### Choice of pressure for a target lattice parameter b in SiGeO4 (P2_12_12)

We look for the pressure at which SiGeO4 (P2_12_12) has a lattice parameter b of 4.649 Å, within 0.001 Å. The runs use rigid-ion Morse in LAMMPS. Admissible settings: 0, 2, 4 and 8 GPa. No intermediate values can be computed.

At 0 GPa, the first run yields 4.652 Å. The value so far is too high. Since pressure usually shortens the lattice parameters, the next run uses 2 GPa. It gives 4.649 Å. The result lies within the tolerance, and the search stops here, after two runs.